Among 12 crystals that contain aluminium, we looked for one with a minimum direct gap of 5.432 eV, within 0.200 eV. The minimum direct gap was calculated with r2SCAN in VASP 6.6.1, candidate by candidate. Earlier calculations gave the volume per atom of each candidate. The table lists them.

| candidate | structure | volume per atom (Å³) |
|---|---|---|
| YAlGa2N4 | I-4 | 12.62 |
| LiAlO2 | P4_12_12 | 10.38 |
| AlGaAg2S4 | I-4 | 21.32 |
| LaSc2AlO6 | Pmn2_1 | 12.02 |
| AlGaCu2Se4 | I-4 | 21.72 |
| Al3B2As2P3 | R3m | 17.79 |
| Al3In2As4P | Imm2 | 24.41 |
| MgAlNO | Pmc2_1 | 11.07 |
| AlGa2N3 | Cmc2_1 | 11.08 |
| Al3InAs2N2 | P-4m2 | 16.45 |
| AlPO4 | C222_1 | 14.73 |
| AlN | zinc blende | 10.41 |

We relied on a trend seen in crystals that contain aluminium. Where the volume per atom was larger, the minimum direct gap was mostly smaller. The next candidate was picked on that basis.

We started with AlN. It gave 4.898 eV.

This was too low. We picked LiAlO2, with a smaller volume per atom of 10.38 Å³. The result was 5.544 eV.

That result lay within the tolerance. This was the crystal looked for, found after two runs.